# Search over biaxial strain in the (0001) plane for a chosen density of LiLa2FeO6 (R-3)

This search determined the biaxial strain in the (0001) plane at which the density of LiLa2FeO6 (R-3) equalled 6.599 g/cm³ within 0.020 g/cm³, using PBEsol in VASP. Calculations could be carried out only at -2.4, -1.2, 0, +1.2 and +2.4 %.

At +2.4 %, the starting point, the result was 6.396 g/cm³. The result up to this point was too low. Because stretching a crystal usually lowers its density, the setting was changed to 0 %. This gave 6.603 g/cm³. At 0 % the value of 6.603 g/cm³ met the target, and the search ended after two runs. An interpolation between the runs gave about +0.05 % as the setting for exactly 6.599 g/cm³.